To find the thickness of a film with (010) faces at which the density of states near the Fermi level of VWO4 (Cmmm) comes to 0.516 states/eV per atom, give or take 0.003 states/eV per atom, I did a series of PBE runs in GPAW. I have 3.4, 6.9, 10.3 and 13.7 Å to choose from when setting up runs, and nothing in between.

Starting at 13.7 Å, I get 0.477 states/eV per atom. The next run uses 6.9 Å and gives 0.514 states/eV per atom. I chose it because the first run, made at the extreme setting, gave a result that was too low, so only settings on one side were left. That is within the tolerance, so the search ends here.